### Screening crystals that contain magnesium by mean nearest-neighbour distance

Which of 14 crystals that contain magnesium has a mean nearest-neighbour distance of 2.123 Å, within 0.050 Å? We calculate the mean nearest-neighbour distance for one candidate at a time, with MACE-MPA-0 in MACE.

Each candidate's mean atomic mass is already available:

```json
[
  {"candidate": "MgCuO2 (P-4m2)", "mean atomic mass (u)": 30.0},
  {"candidate": "LuMg2 (cubic Laves)", "mean atomic mass (u)": 74.5},
  {"candidate": "Mg3Zn2Be3S8 (C2/m)", "mean atomic mass (u)": 30.4},
  {"candidate": "Mg3Sc (Imm2)", "mean atomic mass (u)": 29.5},
  {"candidate": "BaSrCaMgSn2O8 (P3m1)", "mean atomic mass (u)": 46.8},
  {"candidate": "MgZn2Te2Se (Cm)", "mean atomic mass (u)": 81.5},
  {"candidate": "MgHgO2 (P-4m2)", "mean atomic mass (u)": 64.2},
  {"candidate": "Mg3HgSe2S2 (P3m1)", "mean atomic mass (u)": 61.9},
  {"candidate": "Li2MgNb2O7 (I4/mmm)", "mean atomic mass (u)": 28.0},
  {"candidate": "Mg2SiO4 (Pbam)", "mean atomic mass (u)": 20.1},
  {"candidate": "LaMgBiSb (P4/nmm)", "mean atomic mass (u)": 123.5},
  {"candidate": "Mg2GaIn2Hg (Pm)", "mean atomic mass (u)": 91.4},
  {"candidate": "Mg4CuO5 (R-3m)", "mean atomic mass (u)": 24.1},
  {"candidate": "Na2Mg2SbP (Cm)", "mean atomic mass (u)": 41.2}
]
```

Earlier results for crystals that contain magnesium show that those with a higher mean atomic mass mostly have a larger mean nearest-neighbour distance. We use this to guide the choice. First comes MgZn2Te2Se: 2.609 Å. That is too high, so the next crystal should have a lower mean atomic mass: BaSrCaMgSn2O8, with 46.8 u. It gives 2.078 Å. So this is the crystal we wanted, found after two runs.